## How the share of Be replaced by Cu must be set to reach the wanted mean nearest-neighbour distance in BeS (zinc blende)

Find the share of Be replaced by Cu that brings the mean nearest-neighbour distance of BeS (zinc blende) to 2.144 Å within 0.001 Å. Calculations use r2SCAN in the unnamed code. Only 0, 25, 50, 75 and 100 % may be used as settings for the runs.

The first run, at 0 %, gives 2.108 Å. Since the first run was already at an end of the range and came out too low, all remaining settings lie on one side. 25 % is next and gives 2.131 Å.

A linear estimate from the last two runs puts the target near 39 %. We take the closest setting, 50 %, and obtain 2.140 Å. The last step went the right way but not far enough, so we go on to 75 %. It gives 2.147 Å. The target of 2.144 Å falls between the results for 50 % and 75 %, which are adjacent settings, yet neither result is within the tolerance. We therefore report the closest, 75 %, at 2.147 Å. Linear interpolation between the two places the target at roughly 64 %.